**Selecting from crystals of three elements by bulk modulus**

Calculations with r2SCAN+D3(BJ)-ATM in the unnamed code, one candidate at a time, look for a bulk modulus of 283.8 GPa within 10.0 GPa among 12 crystals of three elements. Earlier calculations give the formation energy of each candidate:

```
candidate,structure,formation energy (eV/atom)
GeSeS,P3m1,-0.24
ScInN2,P3m1,-1.03
Hg4TeSe3,P-43m,-0.22
Al3Sb2As,P3m1,-0.31
Ga2SbAs,P3m1,-0.28
TiAl2Ag,P4/mmm,-0.27
SiGeO4,P-42_1m,-2.37
LiAuO,I4/mmm,-1.09
Na3LiH4,Pm-3m,-0.32
Si3SnO8,Immm,-2.55
In2TeS,P3m1,-0.56
ZrTa3C4,Pm-3m,-0.84
```

Among crystals of three elements, those with a higher formation energy have mostly had a lower bulk modulus in earlier results, which guides the search.

Ga2SbAs first. Its bulk modulus comes out as 62.3 GPa. Below the target, so a lower formation energy is tried next. SiGeO4, at -2.37 eV/atom, gives 285.2 GPa. Close enough to 283.8 GPa, so this is the crystal sought.